The task is to find the pressure at which TaVO5 (P2_1/m) has a density of 5.66 g/cm³, within 0.01 g/cm³, using PET-OMat-S calculations in UPET. Runs are possible at 0, 1.5, 3, 4.5 and 6 GPa, and at no other settings.

At 0 GPa, the starting point, the result is 5.55 g/cm³.

It is well established that pressure raises the density. Given that the current value is too low, 3 GPa is the natural next choice, and it yields 5.67 g/cm³.

This lands close enough to the target of 5.66 g/cm³, and the search stops there.

Interpolated between the calculated points, the setting for exactly 5.66 g/cm³ comes to about 2.75 GPa.